Among 14 crystals that contain scandium, a crystal with a density of 4.8 g/cm³ ± 0.1 g/cm³ is sought. Candidates are calculated one after another using VASP at the PBE level.

For guidance, the mean atomic mass of every candidate, known in advance, is tabulated below.

| candidate | structure | mean atomic mass (u) |
|---|---|---|
| ScAl2N3 | P-62m | 23.5 |
| ScTeI4 | Cmmm | 113.4 |
| ErSc2Sb3 | Amm2 | 103.7 |
| Li3Sc | P4/mmm | 16.4 |
| ScB2P3 | P6/mmm | 26.6 |
| Sc2SnS | P4/mmm | 60.2 |
| NaSc | WC type | 34.0 |
| ScInS3 | Immm | 51.2 |
| Sc3Te | Fm-3m | 65.6 |
| ScSi2 | I4/mmm | 33.7 |
| ScAl4 | P6/mmm | 30.6 |
| ScAl3 | P6/mmm | 31.5 |
| ScSi4O | P4/mmm | 28.9 |
| ScAsSe4 | P4/mmm | 72.6 |

For crystals that contain scandium, earlier results indicate that the density is mostly higher where the mean atomic mass is higher. The candidates are chosen on this basis.

ScSi4O was calculated first and yielded 2.5 g/cm³. As the last result is too low, ScAsSe4, with a higher mean atomic mass (72.6 u), was calculated next and gave 5.2 g/cm³. A straight line through the last two results put the target at a mean atomic mass of about 66.1 u. Of the remaining candidates, Sc3Te came nearest (65.6 u) and gave 4.8 g/cm³. The result lies within the tolerance, and the crystal is taken as the one that was looked for.